## Choice of pressure to reach a specified minimum direct gap for W2Mo2Se5S3 (P3m1)

Using the unnamed code with PBE+D3(BJ), a series of runs is made to locate the pressure at which the minimum direct gap of W2Mo2Se5S3 (P3m1) matches 1.359 eV to within 0.010 eV. Only the settings 0, 2, 4, 6 and 8 GPa are available for these runs.

The first run, at 0 GPa, gives 1.234 eV. The first run was made at one end of the range of settings, and its value came out too low. Only settings on one side of it therefore remain, so 2 GPa was run next, giving 1.296 eV. Fitting a straight line to the last two results puts the target at roughly 4.0 GPa. The closest setting that can be used is 4 GPa, and it gives 1.354 eV. The search therefore stops at 4 GPa, where the value of 1.354 eV meets the target of 1.359 eV. In all, three runs were needed.